## Searching crystals of space group R-3c that contain oxygen for a chosen density

Here the task was to find, among 10 crystals of space group R-3c that contain oxygen, a crystal with a density of 5.32 g/cm³ (tolerance 0.20 g/cm³). We worked through them one by one with PET-MAD-S 1.6 calculations in UPET 0.3.1.

The table below gave the mean atomic mass of each candidate, known before the search started.

| candidate | mean atomic mass (u) |
|---|---|
| La2O3 | 65.16 |
| In2O3 | 55.53 |
| K6Br4O | 51.84 |
| LaScO3 | 46.37 |
| Sr3Mo2O9 | 42.77 |
| MgSiO3 | 20.08 |
| Lu2O3 | 79.59 |
| GaBO3 | 25.71 |
| Sr3MgPtO6 | 52.57 |
| SrCO3 | 29.53 |

Earlier results for crystals of space group R-3c that contain oxygen showed that those with a higher mean atomic mass mostly had a higher density. We used that to guide the choice.

1. First up was Lu2O3. Its density was 9.77 g/cm³.
2. The value was too high. Next came LaScO3, a crystal with a lower mean atomic mass (46.37 u), and it gave 5.82 g/cm³.
3. Going by a straight line through the two latest results, we wanted a mean atomic mass near 42.16 u. That pointed to Sr3Mo2O9, with 42.77 u, which gave 5.39 g/cm³.

That matched the target of 5.32 g/cm³, and the search ended after three runs.